## Search among films with (11-20) faces for a given ionisation energy

Among 14 films with (11-20) faces, one with an ionisation energy of 6.40 eV, within 0.07 eV, was sought by calculating candidates in sequence with GPAW and PBE. All structures had first been relaxed using LDA.

For each candidate, the band gap was already available from earlier calculations. These values are as follows.

| candidate | crystal structure | film | band gap (eV) |
|---|---|---|---|
| Mg2ZnCdO4(11-20) | P3m1 | 6.6 Å | 1.80 |
| AlInAsP(11-20) | R3m | 10.1 Å | 0.88 |
| AlGaO3(11-20) | R3c | 7.3 Å | 2.35 |
| Ga4BiSbP2(11-20) | – | 8 Å, Bi at the surface | 0.83 |
| MgCdTe2(11-20) | P3m1 | 9.1 Å | 2.19 |
| LiBSe2(11-20) | P3m1 | 5.3 Å | 1.06 |
| Ga3AsP2(11-20) | P3m1 | 3.9 Å | 1.75 |
| GaBP2(11-20) | R3m | 3.5 Å | 1.59 |
| BN(11-20) | wurtzite | 7.7 Å | 3.97 |
| Ga2SbP(11-20) | – | 8 Å, Sb at the surface | 0.88 |
| AlGaSbAs(11-20) | R3m | 4.1 Å | 1.49 |
| AlGa2Sb3(11-20) | P3m1 | 8.6 Å | 0.62 |
| Al2Ga2In2SbAs5(11-20) | – | 8 Å, Sb at the surface | 1.02 |
| Ga3SbP2(11-20) | P3m1 | 6.0 Å | 0.23 |

For films with (11-20) faces, earlier results indicate that the ionisation energy is mostly higher where the band gap is larger. I chose the candidates accordingly.

A first calculation for MgCdTe2(11-20) gave 5.61 eV.

To bring the value up, I chose BN(11-20), whose band gap is larger at 3.97 eV. Its result was 6.44 eV.

This crystal is the one that was sought, and the search ended after two runs.